The volume per atom of Si5Ge2SnC4 (P3m1) depends on the strain along [1-100] under uniaxial stress. Target: 14.815 Å³, tolerance 0.020 Å³. Each run is a PBE calculation in VASP. The calculations cover -2.4, -1.2, 0, +1.2 and +2.4 %. No other settings are available.

We begin at 0 % and get 14.608 Å³. Current result: too low. From physics, stretching a crystal usually gives it more volume. So the search moves to +1.2 %. Result: 14.710 Å³. A linear estimate puts the target near +2.4 %. The run at +2.4 %, the nearest available, gives 14.814 Å³. This falls within the tolerance, and the search is done.